There are 11 crystals of space group Pmm2 to choose from, and the one wanted has a density of 3.348 g/cm³, to within 0.100 g/cm³. Its density is found by calculations with r2SCAN+rVV10 in the unnamed plane-wave code, done for one candidate after another. Before the search starts, the mean atomic mass of each candidate is known. The values are given below.

```
candidate    mean atomic mass (u)
Ca2TaBiO6                    56.6
Sr2NbBiO6                    57.3
ZrTiN2Cl2                    39.7
NbSn2BiO6                    63.5
HfTi2GeO8                    39.6
ReMo3Se8                     92.2
Ba5SrGaBiO2                 108.5
HfTiSn2O6                    56.0
TiTaMo2Se8                   87.7
CrAlCl2O2                    30.3
MgGe5O6                      40.3
```

For crystals of space group Pmm2, previous calculations suggest that a higher mean atomic mass usually goes together with a higher density. The search made use of this trend.

The first candidate is TiTaMo2Se8, and its density comes out as 6.810 g/cm³. The value is too high. The next choice is therefore CrAlCl2O2, which has a lower mean atomic mass of 30.3 u, and its result is 3.298 g/cm³. This is within the tolerance of the target, so this crystal is the one that was looked for.